A formation energy of -2.8351 eV/atom, to within 0.1000 eV/atom, is sought among 9 crystals that contain hafnium. Each candidate in turn is calculated with LDA in GPAW 26.7.0. The table below gives the mean nearest-neighbour distance of each candidate, taken from earlier calculations.

| candidate | mean nearest-neighbour distance (Å) |
|---|---|
| Mg2HfTiO6 (R3) | 1.9528 |
| HfZn6W (P4/mmm) | 2.6779 |
| HfTiC (R3m) | 2.1415 |
| Hf3GeO8 (P-43m) | 1.9453 |
| Hf2Ti7 (Amm2) | 2.6456 |
| LuZrHf2 (Pmm2) | 3.0961 |
| HfWSiC (R3m) | 2.2630 |
| HfNbN2 (P4/mmm) | 2.2005 |
| HfTaC (P3m1) | 2.1930 |

The choice is guided by earlier results for crystals that contain hafnium: within that group, those with a larger mean nearest-neighbour distance mostly show a higher formation energy. The search starts with Hf2Ti7, which gives 0.0152 eV/atom. The result is above the target, which points to a crystal with a smaller mean nearest-neighbour distance. Hf3GeO8, whose mean nearest-neighbour distance is 1.9453 Å, gives -3.4388 eV/atom. The last two results, taken on a straight line, point to a mean nearest-neighbour distance of about 2.0677 Å. Of those still untried, HfTiC (2.1415 Å) lies closest, and it gives -0.6842 eV/atom. A linear estimate based on the last two results puts the required mean nearest-neighbour distance at about 1.9883 Å. The nearest candidate left is Mg2HfTiO6, with 1.9528 Å, and the calculation gives -3.3959 eV/atom. Summary of the unsuccessful search: according to the rule used and the results to date, the required mean nearest-neighbour distance lies between 1.9528 Å and 2.1415 Å. No candidate left untried falls in that range. Closest value: -3.3959 eV/atom, obtained for Mg2HfTiO6.